Finding the biaxial strain in the (001) plane at which Si5Ge (Cm) has the wanted mean nearest-neighbour distance

The question for Si5Ge (Cm) is at which biaxial strain in the (001) plane its mean nearest-neighbour distance reaches 2.3638 Å, within 0.0020 Å. We answer it with Tersoff calculations in LAMMPS. The setup allows runs at -1.2, 0, +1.2 and +2.4 % only, and nothing in between.

At −1.2 %, the starting point, the result is 2.3520 Å. Our current value was too low. Physics helps here: stretching a crystal usually moves its atoms apart. That fixes the side of the next setting, +1.2 %, and the run there gave 2.3739 Å. The last two runs define a straight line that crosses the target at about +0.1 %. At 0 %, the closest setting we can use, the result is 2.3626 Å. That meets the target of 2.3638 Å within the tolerance, which ends the search after three runs.